A target uniaxial stress of 0.9 GPa, with a tolerance of 0.1 GPa, is set for Pt6PbSb (P4/mmm). The required strain along [110] under uniaxial stress is located by calculations with PBE in GPAW. Runs are restricted to -1.5, -0.75, +0.75 and +1.5 %.

At −1.5 %, a value of −1.7 GPa is obtained in the first run. The value obtained so far is too low. Since more stretching needs more tensile stress, +0.75 % was run next, and 0.6 GPa was obtained. The direction of the last step was correct, though not sufficient. At +1.5 %, further along, 0.9 GPa is obtained. The result is close enough to 0.9 GPa, so the search is ended. In total, three runs were made.